At which biaxial strain in the (0001) plane does the volume per atom of Hg5TeSeS3 (R3m) reach 26.34 Å³, within 0.06 Å³? We answer this with Stillinger-Weber calculations in LAMMPS. Only the settings -4.5, -3, -1.5 and 0 % are available for runs.

We start at 0 % and obtain 27.17 Å³. So far the result is too high. We know that stretching a crystal usually gives it more volume. This points to -1.5 % as the next setting, which gives 26.74 Å³.

Fitting a straight line to the last two results puts the target near -2.9 %. The run at -3 %, the nearest setting, gives 26.32 Å³. The result lies within the tolerance, and the target of 26.34 Å³ is met after three runs.